Searching crystals of space group Cmmm for a chosen formation energy

The goal is a formation energy of -2.8189 eV/atom, with a tolerance of 0.1000 eV/atom, among 10 crystals of space group Cmmm. We work through them one by one with LDA calculations in SIESTA. Each candidate's mean nearest-neighbour distance is already known from earlier calculations, and the table shows them.

```
candidate  mean nearest-neighbour distance (Å)
AlCo2Mo                                 2.5093
SiGe2SnO8                               1.8499
GaIn3                                   3.0182
TiSnSe4                                 2.5350
TaWO4                                   1.9735
TiCo2Mo                                 2.5526
TaVO4                                   1.9630
IrWO4                                   1.9508
HfNb3S4O4                               2.1648
Al7Cu                                   2.7261
```

Among crystals of space group Cmmm, a larger mean nearest-neighbour distance has mostly gone with a higher formation energy in earlier results, so we can use the mean nearest-neighbour distance as a guide. Let's begin with HfNb3S4O4. Its formation energy is -2.2172 eV/atom. The value is above the target, so we move to TaWO4, with its smaller mean nearest-neighbour distance of 1.9735 Å. It gives -2.7566 eV/atom. That meets the target of -2.8189 eV/atom within the tolerance, so this crystal is the answer. The search took two runs.